For MoS2 (R3m), the number of layers giving a band gap of 1.08 eV within 0.05 eV is sought by calculation (r2SCAN, VASP 6.6.1). Before these calculations, each structure was relaxed with PBE+D3(BJ). Only the following settings are open for runs: 1, 2, 3 and 4 layers.

Initial setting 2 layers. Result: 1.29 eV.

Too high. One run does not show which way to go, so a second run at 4 layers: 0.99 eV.

The target lies between the results at 2 layers and 4 layers. Next run at 3 layers, between them: 1.11 eV.

That meets the target 1.08 eV within tolerance. Search stopped after three runs.